I looked for one of 15 crystals of space group R32 with a band gap of 1.86 eV within 0.20 eV, calculating the candidates one by one with LDA in SIESTA. These calculations start from structures relaxed earlier with PBE.

We already have the mean atomic mass for all of them, as listed here.

| candidate | mean atomic mass (u) |
|---|---|
| KBe2BCl2O3 | 20.76 |
| VInO3 | 42.75 |
| In4Se3S3 | 79.24 |
| KBe2BH2O3 | 13.11 |
| LiPC2O6 | 15.79 |
| ScIn3O6 | 48.54 |
| Ga3InO6 | 42.00 |
| LiFeC2O6 | 18.28 |
| LiTiC2O6 | 17.48 |
| Mg5Au | 53.08 |
| ScGaO3 | 32.54 |
| ZnSiO3 | 28.29 |
| KBe2BO3F2 | 17.10 |
| CaZrFe2O6 | 33.90 |
| LiCrC2O6 | 17.90 |

Within crystals of space group R32, earlier results point to a smaller band gap for those with a higher mean atomic mass in most cases, so I used that as a guide.

For KBe2BCl2O3, the first candidate, the band gap came out as 5.33 eV. With the result too high, I turned to Mg5Au, which has a higher mean atomic mass (53.08 u), and obtained 0.00 eV. Drawing a straight line through the two latest results gives about 41.80 u for the mean atomic mass. Ga3InO6, at 42.00 u, is the nearest of the remaining crystals, and its result was 1.71 eV. So this is the crystal in question, and the search ended after three runs.